# Finding the share of Sn replaced by Fe at which Sn (diamond) has the desired density of states near the Fermi level

The aim is to find the share of Sn replaced by Fe at which the density of states near the Fermi level of Sn (diamond) comes to 0.43 states/eV per atom, within 0.02 states/eV per atom. Calculations with r2SCAN in the unnamed code are used for this. The runs are restricted to the settings 0, 3.12, 6.25 and 12.5 %. Intermediate values cannot be computed.

Starting at 0 %, the result is 0.06 states/eV per atom.

The first value, obtained at the extreme setting, falls short of the target. Only one side is left open, and the next run, with 6.25 %, gives 0.29 states/eV per atom.

From a straight line through the last two points, about 10.1 % is expected to meet the target. The nearest setting is 12.5 %, and it gives 0.43 states/eV per atom.

This value meets the tolerance, and no further runs are needed.

All runs described above are listed below in the order in which they were made.

| share replaced (%) | DOS within 0.4 eV of the Fermi level (states/eV per atom) |
|---|---|
| 0 | 0.06 |
| 6.25 | 0.29 |
| 12.5 | 0.43 |